**Search among crystals of space group Cmc2_1 for a given band gap**

Goal: which of 10 crystals of space group Cmc2_1 has a band gap of 1.67 eV, within 0.10 eV? Band gap calculated one candidate at a time, with LDA in SIESTA. Note on geometry. Relaxed earlier with PBE, a different method.

Table of candidates with their known mean atomic mass:

| candidate | mean atomic mass (u) |
|---|---|
| GaIn2N3 | 56.9 |
| GaIn2As3 | 87.4 |
| MgGeO2 | 32.2 |
| SrMgF4 | 31.3 |
| Ge2N2O | 37.9 |
| GaIn2P3 | 65.4 |
| CuGeO2 | 42.0 |
| ZnGeO2 | 42.5 |
| GaIn2Sb3 | 110.8 |
| NiRu3 | 90.5 |

We pick using a trend seen before in crystals of space group Cmc2_1. Those with a higher mean atomic mass mostly have a smaller band gap. The trend is not assumed beyond crystals of space group Cmc2_1.

1. Started with NiRu3. Got 0.00 eV.
2. This is below the target, so a crystal with a lower mean atomic mass is next: GaIn2P3, with 65.4 u. It gives 0.66 eV.
3. Under target, so lower mean atomic mass next. Candidate GaIn2N3, mean atomic mass 56.9 u. Result: 0.27 eV.
4. GaIn2N3 breaks the trend. Cannot rely on mean atomic mass alone. Search goes on. Under target, so lower mean atomic mass next. Candidate MgGeO2, mean atomic mass 32.2 u. Result: 1.73 eV.

This is the crystal we were looking for. The search ends.